Runs in VASP with r2SCAN-L are used to find the pressure at which the band gap of H3C4S2NO (P-1) comes to 1.302 eV, to within 0.020 eV. The structures had been relaxed beforehand with HSE06+D3. The available settings are 0, 0.5, 1 and 1.5 GPa, and no others.

The search begins at 0 GPa, which gives 1.345 eV. Since the first run sat at the edge of the available settings and its value was too high, the remaining settings all lie on one side. Of these, 0.5 GPa is tried next and gives 1.267 eV. No setting meets the tolerance. The target of 1.302 eV lies between the results for 0 GPa and 0.5 GPa, which are neighbouring settings, but neither is close enough. The nearer is 0.5 GPa, at 1.267 eV. A straight line between the two results reaches 1.302 eV at about 0.28 GPa.